Finding the pressure that gives SnSiO4 (R-3m) a chosen volume per atom

Using SevenNet-0 in SevenNet 0.13.0, we look for the pressure at which SnSiO4 (R-3m) has a volume per atom of 22.37 Å³, give or take 0.08 Å³. Only the settings 0, 2, 4 and 8 GPa can be used for runs.

At 0 GPa, the first calculation gives 22.85 Å³. So far the result is too high, and pressure lowers the volume per atom. The search therefore moves to 2 GPa, on the side that corrects this, and obtains 22.42 Å³. The result is within the tolerance, which ends the search.